### Screening crystals that contain aluminium for a target effective electron mass

Which of these 12 crystals that contain aluminium has an effective electron mass of 0.37 mₑ, within 0.01 mₑ? The effective electron mass is calculated with PBE+D3 in SIESTA 5.4.2, one candidate at a time. The crystal structures were relaxed with PBE before these calculations.

The table below lists the band gap of each candidate, as found in earlier calculations.

```
candidate	band gap (eV)
Al5As4P (R3m)	1.47
LuAl3O6 (R3)	4.87
AlGaInAs3 (Cm)	0.44
AlGaIn2S6 (Cm)	1.16
Al3As2P (P3m1)	1.44
AlInO3 (R3c)	2.26
AlGaIn2Se6 (Cm)	0.53
Al3InO6 (R3)	3.51
Zn3Al2GaIn3O12 (Cm)	1.63
Al2O3 (R-3c)	5.73
AlGa4P5 (I-4)	1.67
AlGa2In2N5 (C222_1)	0.78
```

Since earlier results for crystals that contain aluminium show a larger band gap mostly going with a larger effective electron mass, the search follows that pattern when choosing candidates.

The search begins with AlGaIn2S6, at 0.17 mₑ.

That is too low, so next comes a crystal with a larger band gap: Al3InO6, at 3.51 eV. It gives 0.35 mₑ.

The result is below the target, so the next candidate should have a larger band gap. LuAl3O6, with 4.87 eV, comes out at 0.38 mₑ.

That matches the target of 0.37 mₑ, so the search ends here.